### Selecting from crystals that contain mercury by volume per atom

Among 9 crystals that contain mercury, the aim is a volume per atom of 15.2 Å³ within 0.7 Å³. Candidates are calculated one after another with PET-OMat-S in UPET 0.3.1.

The following table lists the known mean atomic mass of every candidate.

```
candidate         mean atomic mass (u)
Zn3HgTe3S (Pmm2)                 101.4
Hg2AsCl (R3m)                    127.9
Cd3HgTe3Se (R3m)                 124.9
KHgCO3F (P-6m2)                   45.5
Hg3TeSe2 (P-3m1)                 147.9
CuHgSeS (P3m1)                    93.8
ZnCdHgSe3 (C222)                 102.5
Mn2HgSi (P4/mmm)                  84.6
CdHgS2 (P3m1)                     94.3
```

Among crystals that contain mercury, a higher mean atomic mass has mostly gone with a larger volume per atom in earlier results, and the search uses this as a guide. The first candidate is Cd3HgTe3Se, with a volume per atom of 34.9 Å³. With the value above the target, KHgCO3F is tried next for its lower mean atomic mass of 45.5 u. The result is 15.5 Å³. That is close enough to 15.2 Å³, so the search stops after two runs.